Of 10 crystals of space group I4/mmm that contain oxygen, we looked for one with an elastic constant C12 of 198 GPa to within 7 GPa, calculating the elastic constant C12 with SevenNet-l3i5 in SevenNet 0.13.0 for one candidate at a time. From earlier calculations, the candidates had the following values of formation energy:

| candidate | formation energy (eV/atom) |
|---|---|
| TiSn2N2O | -0.628 |
| Na2CuO2 | -1.061 |
| Zr2TiN2O | -1.891 |
| LaMg2PO2 | -2.070 |
| Ce2CuO4 | -2.686 |
| Na2PbO2 | -0.966 |
| In2TeO2 | -0.973 |
| Sc2Pb3O5F2 | -2.404 |
| Mg3Cu2O5 | -1.796 |
| Sr2AgO4 | -1.564 |

For crystals of space group I4/mmm that contain oxygen, a higher formation energy had mostly come with a lower elastic constant C12 in earlier results, so the search followed that trend.

1. We started with Na2PbO2, which gave 7 GPa.
2. Since the result was too low, we chose Sr2AgO4, with a lower formation energy of -1.564 eV/atom. It gave 64 GPa.
3. This was too low, so the next candidate had a lower formation energy: Zr2TiN2O, at -1.891 eV/atom. It gave 199 GPa.

With this result the crystal was identified, and the search was complete.